For CaS (rock salt), the share of S replaced by Se required to bring the bulk modulus to 54.67 GPa, within 0.40 GPa, was established by a series of r2SCAN calculations with VASP 6.6.1. Only the settings 0, 25, 50, 75 and 100 % could be sampled in the calculations.

At 75 %, a value of 53.52 GPa was obtained. A second run at 50 % was made to determine the direction, since the first value was too low. It yielded 54.54 GPa. The deviation from the target of 54.67 GPa is smaller than the tolerance, and the search was stopped at this point.